We search for the pressure that gives Co2NiSi6 (P-3m1) a density of 5.21 g/cm³ within 0.01 g/cm³. The density is calculated with PBEsol in VASP 6.6.1. Only the settings 0, 2, 4, 6 and 8 GPa are available for calculation.

A first calculation at 0 GPa gives 5.05 g/cm³.

The search has so far given a value that is too low. We used the fact that pressure raises the density to choose the next setting. That setting is 2 GPa. The result is 5.11 g/cm³.

Drawing a straight line through the last two runs gives about 5.3 GPa. At 6 GPa, the nearest available setting, the result is 5.21 g/cm³.

This result matches the target of 5.21 g/cm³ within the tolerance. The search ends here, after three runs.